The effective electron mass of crystals that contain cadmium and the choice of a suitable crystal

Among 10 crystals that contain cadmium, one is sought whose effective electron mass equals 0.084 mₑ within 0.006 mₑ. The candidates are calculated one after the other with PBEsol in VASP 6.6.1. Earlier calculations provide the minimum direct gap for every candidate, as shown below.

```
candidate	structure	minimum direct gap (eV)
ZnCd2S3	P3m1	1.1
Cd2SeS	Pm	0.7
Mg2Zn3CdSe6	P3m1	1.0
MgZnCd4S6	P3m1	1.3
CaCdO2	P-3m1	1.4
CdPbSe2	P6_3mc	1.2
CaMg2ZnCd2O6	Cm	1.3
MgZnCdO3	Imm2	0.7
Mg2Zn2CdO5	Imm2	0.8
MgCd2Te2Se	P3m1	0.8
```

Earlier results for crystals that contain cadmium show that those with a larger minimum direct gap mostly have a larger effective electron mass. This guides the choice of candidates.

1. The first candidate is CaMg2ZnCd2O6, whose effective electron mass comes out as 0.245 mₑ.
2. The value is too high. Taking Cd2SeS next, whose minimum direct gap is 0.7 eV and thus smaller, gives 0.081 mₑ.

As this agrees with the target value of 0.084 mₑ within the tolerance, this crystal is the one sought.